The question is which of 14 crystals that contain germanium has an electronic permittivity equal to 6.6 to within 0.2. Candidates are calculated one after another with r2SCAN, using the unnamed plane-wave code. The minimum direct gap of each candidate, known from earlier calculations, is listed below.

| candidate | structure | minimum direct gap (eV) |
|---|---|---|
| Hf3GeO8 | P-43m | 4.9 |
| Sc2SiGeO7 | Cm | 5.2 |
| Ge2SiN4 | Cc | 3.3 |
| MgGeO3 | R-3 | 5.0 |
| Zn2SiGeP4 | I-4 | 1.7 |
| Si7GeC8 | Pm | 2.4 |
| Zr2SiGeO8 | I-4m2 | 5.5 |
| Hf2SiGeO8 | I-4m2 | 5.7 |
| Si4GeC5 | I-4 | 2.4 |
| HfGe3O8 | P-42m | 2.6 |
| ZnGeO3 | R3c | 2.5 |
| Al2SiGeO7 | Cm | 4.6 |
| MgSc2GeO6 | P2_1/c | 5.1 |
| HfGeO4 | P6_3mc | 5.2 |

The choice is guided by earlier results for crystals that contain germanium: in these, the electronic permittivity is mostly lower where the minimum direct gap is larger.

Run 1, HfGe3O8: 4.5. Since the value falls short of the target, the search moves to a smaller minimum direct gap. Zn2SiGeP4, at 1.7 eV, gives 10.0. The value is too high. ZnGeO3, with its larger minimum direct gap of 2.5 eV, is calculated next and yields 4.3. Below target. Selecting a smaller minimum direct gap: Si7GeC8, minimum direct gap 2.4 eV, result 6.7. This crystal is the one sought, and the search ends.